Effect of biaxial strain in the (10-10) plane on the mean nearest-neighbour distance of MgZnCd2O4 (P3m1)

The target is a mean nearest-neighbour distance of 2.024 Å for MgZnCd2O4 (P3m1), within 0.001 Å. To find the biaxial strain in the (10-10) plane that gives it, runs with PBEsol in Quantum ESPRESSO 7.5 were made. For this search, the permitted settings are -2.4, -1.2, 0, +1.2 and +2.4 % and no others.

The search begins at 0 %, which gives 2.040 Å.

It is known that stretching a crystal usually moves its atoms apart. As the current value is too high, the next setting is -2.4 %, and it gives 2.024 Å.

With this, the search is complete after two runs.